The question is at which share of Ga replaced by Al the density of InGaZnO4 (R3m) reaches 5.7 g/cm³, within 0.1 g/cm³. We answer it with PBE calculations in VASP 6.6.1. Only 0, 33.3, 66.7 and 100 % are possible settings for a run here.

At 33.3 % the result is 5.9 g/cm³. That is too high. One run does not tell us which way to go, so we try 0 % next and get 6.1 g/cm³. From the last two runs, a straight line gives about 67 %. Closest available is 66.7 %, which gives 5.7 g/cm³. That is within the tolerance, so the search stops here.

For reference, the table collects all runs from above in the order they were carried out.

```
share replaced (%)  density (g/cm³)
33.3                            5.9
0                               6.1
66.7                            5.7
```